# A crystal with a chosen band gap among crystals of space group Pc

We search 16 crystals of space group Pc for a band gap of 3.860 eV, within 0.200 eV, calculating one candidate at a time with HSE06 in VASP. Before these calculations, the crystal structures had been relaxed with PBE. The mean atomic mass of each candidate is already known and listed below.

| candidate | mean atomic mass (u) |
|---|---|
| MgZnSi2N4 | 25.24 |
| CsRbI8 | 123.36 |
| Zn2SiGeN4 | 35.94 |
| AlGaSbAs | 73.35 |
| HfTiS4 | 59.10 |
| Zn2GeSnN4 | 47.27 |
| Zn3Cd3Te2Se2S2 | 84.22 |
| ZrGeO4 | 37.98 |
| TaNbN2 | 75.47 |
| CsRbBr8 | 85.76 |
| CsRbCl8 | 50.20 |
| GaAgSeS | 72.16 |
| Mg2SiGeN4 | 25.67 |
| HfTiO4 | 48.39 |
| ZrTiS4 | 44.56 |
| HfTiSe4 | 90.37 |

Previous work on crystals of space group Pc shows that their mean atomic masses and band gaps mostly move in opposite directions, which guides the selection.

First comes AlGaSbAs, whose band gap is 0.880 eV. Since the value falls short of the target, MgZnSi2N4 follows, with a lower mean atomic mass of 25.24 u. It yields 4.802 eV. A straight line through the last two results puts the target at a mean atomic mass of about 36.80 u. Of the remaining candidates, Zn2SiGeN4 comes nearest, with 35.94 u, and it gives 3.864 eV. Its value matches the target of 3.860 eV within the tolerance, so this is the crystal the search looked for.